The task is to find, among 14 crystals of three elements, one with a mean nearest-neighbour distance of 2.5633 Å, to within 0.0300 Å. Each candidate is calculated separately with MACE-MPA-0 in MACE.

The following table gives the known mean atomic mass of every candidate.

```
candidate,structure,mean atomic mass (u)
GdGa3B3,R3m,57.0
Si2SnC2,Cm,39.8
SnSiO4,I4_1md,35.1
YTaGe2,Pmc2_1,103.8
Hf3TiN2,Amm2,101.9
Mg6CuO7,R-3m,23.0
Ta2Co3Si4,P-3m1,72.3
ZnNiSe2,R-3m,70.5
In2BrCl,P4/mmm,86.2
Sr3SeO2,I4/mmm,62.3
Hf2NbO6,P-3m1,60.7
Zn4P2S,P4/mmm,50.8
Na3Li5Se4,P-43m,35.0
ZrVO4,Pc,34.4
```

To choose among the candidates, we use what earlier results for crystals of three elements show: a higher mean atomic mass mostly comes with a larger mean nearest-neighbour distance. First calculated is Zn4P2S, and the result is 2.4733 Å. Because this is too low, we try Hf2NbO6, which has a higher mean atomic mass (60.7 u), and obtain 2.1864 Å. Contrary to the rule of thumb, Hf2NbO6 takes the value further from the target. Clearly the mean atomic mass is not the only factor, and we go on. Since the result lies below the target, we turn to a crystal with a higher mean atomic mass. This is In2BrCl, at 86.2 u, and it gives 3.4073 Å. A straight line through the last two results puts the target at a mean atomic mass of about 68.6 u. Of the candidates left, ZnNiSe2 comes nearest (70.5 u), and it gives 2.5534 Å. This crystal meets the target of 2.5633 Å, and the search stops after four runs.